At which pressure does the Drude plasma energy of CoPtO2 (R-3m) reach 4.857 eV, within 0.004 eV? I answer this question with calculations using r2SCAN in the unnamed plane-wave code. The available data are limited to the settings 0, 1.5, 3 and 4.5 GPa.

I started the search at 0 GPa, where the value comes out as 4.830 eV. I began at one end of the range of settings, and the result there was too low. All remaining candidates lie on the opposite side, so the second run uses 1.5 GPa. It gives 4.858 eV. That is close enough to 4.857 eV, and the search is complete. By interpolation, the setting that gives exactly 4.857 eV lies near 1.45 GPa.